## How the minimum direct gap of SiGe (P3m1) depends on biaxial strain in the (0001) plane: status of the search

The aim of this search is the biaxial strain in the (0001) plane that brings the minimum direct gap of SiGe (P3m1) to 0.48 eV within 0.02 eV. All runs use PBE in FLEUR. I can only run calculations at the following settings: -0.8, 0, +0.8 and +1.6 %.

I started at +0.8 %, which gives 0.27 eV. That is too low, but from one run I cannot yet say which way the setting should change. A second run at +1.6 % gives 0.16 eV.

A straight line through the last two runs reaches the target at about -0.73 %. The nearest available setting is -0.8 %, which gives 0.49 eV. This is within the tolerance, so I stopped the search after three runs.